The question here is which strain along [001] under uniaxial stress brings the uniaxial stress of Si (diamond) to 0.67 GPa, with a tolerance of 0.10 GPa. The runs were done with MACE-MPA-0 in MACE 0.3.16. Only the settings -1.6, -0.8, +0.8 and +1.6 % are available for runs.

The first run, at −0.8 %, gives −0.65 GPa.

The current result is too low. We know that more stretching needs more tensile stress, so we move to +1.6 %, and the value there is 1.37 GPa.

A linear estimate from the last two runs puts the target near +0.77 %. We run at +0.8 %, the closest setting available, and get 0.67 GPa.

That is within the tolerance, which ends the search after three runs.